We look for the strain along [001] under uniaxial stress that brings the volume per atom of Sr2RuSnO6 (I4/m) to 13.24 Å³, within 0.01 Å³, using PBE calculations in VASP. The accessible settings are limited to -1.6, -0.8, 0, +0.8 and +1.6 %.

The search starts at 0 %, which gives 13.20 Å³.

So far the value is too low, and stretching a crystal usually gives it more volume. Hence the next run uses +1.6 %. Result: 13.27 Å³.

Drawing a straight line through the last two results puts the target near +0.91 %. The run at +0.8 %, the nearest setting, gives 13.23 Å³.

That is within the tolerance. The search stops here, after three runs.